Selecting among crystals that contain zinc by density

The aim is to find which of 9 crystals that contain zinc has a density of 7.13 g/cm³, to within 0.20 g/cm³. The density is calculated with PBEsol in VASP, one candidate at a time. The search is guided by the mean atomic mass, known for all candidates and given below.

\begin{tabular}{lrr}
\hline
candidate & structure & mean atomic mass (u) \\
\hline
LaZnSbO & P4/nmm & 86 \\
La2ZnSi2Pb & Imm2 & 101 \\
Zn2CdS3 & I-4m2 & 57 \\
ZnAu2SnSe3S & Cm & 106 \\
ZnCoAsBr & R3m & 70 \\
NaZn2 & P6/mmm & 51 \\
Zn2AgAu & P4/mmm & 109 \\
V2ZnO4 & I4\_1/amd & 33 \\
LaZnCo3Ni & P-6m2 & 73 \\
\hline
\end{tabular}

In earlier results for crystals that contain zinc, a higher density was mostly found where the mean atomic mass was higher. This relation, limited to crystals that contain zinc, is used to select candidates. For LaZnSbO, the first candidate, the density comes out at 6.88 g/cm³. Since the result falls short of the target, La2ZnSi2Pb is chosen next for its higher mean atomic mass of 101 u. Its value is 7.06 g/cm³. Being within the tolerance, this crystal satisfies the search, and no further candidates are examined.